Which of the films that contain antimony has the wanted surface energy?

Our goal is a surface energy of 0.547 J/m², within 0.030 J/m², among 8 films that contain antimony. We compute the surface energy of one candidate after another with PBEsol in Quantum ESPRESSO. The table lists the mean nearest-neighbour distance of every candidate, taken from earlier calculations.

| candidate | crystal structure | film | mean nearest-neighbour distance (Å) |
|---|---|---|---|
| B5Sb2AsP2(11-20) | R3m | 6.9 Å | 2.00 |
| AlIn2Sb2N(100) | I-4m2 | 6.2 Å | 2.42 |
| Ca2SbCl(11-20) | P3m1 | 4.6 Å | 2.78 |
| NaZnSb(100) | P4/nmm | 6.6 Å | 2.80 |
| Ba2LaSbO6(010) | C2/m | 6.1 Å | 2.15 |
| In3SbP2(11-20) | P3m1 | 6.5 Å | 2.58 |
| Ga5Sb2As2P(11-20) | R3m | 6.2 Å | 2.46 |
| Ca4SbAsO(100) | I4mm | 4.6 Å | 2.52 |

For films that contain antimony, earlier results link a larger mean nearest-neighbour distance to a lower surface energy in most cases. We let this steer the search.

We begin the search with Ga5Sb2As2P(11-20) and obtain 0.616 J/m².

Since the value lies above the target, we move to a larger mean nearest-neighbour distance and take Ca4SbAsO(100), at 2.52 Å. It yields 0.733 J/m².

Contrary to the rule of thumb, Ca4SbAsO(100) takes us further from the target. Clearly, the mean nearest-neighbour distance is not all that counts. Since the value lies above the target, we move to a larger mean nearest-neighbour distance and take Ca2SbCl(11-20), at 2.78 Å. It yields 0.450 J/m².

We need a higher value, so we choose In3SbP2(11-20), with a smaller mean nearest-neighbour distance of 2.58 Å. Its result is 0.555 J/m².

So this is the crystal we want. The search takes four runs in total.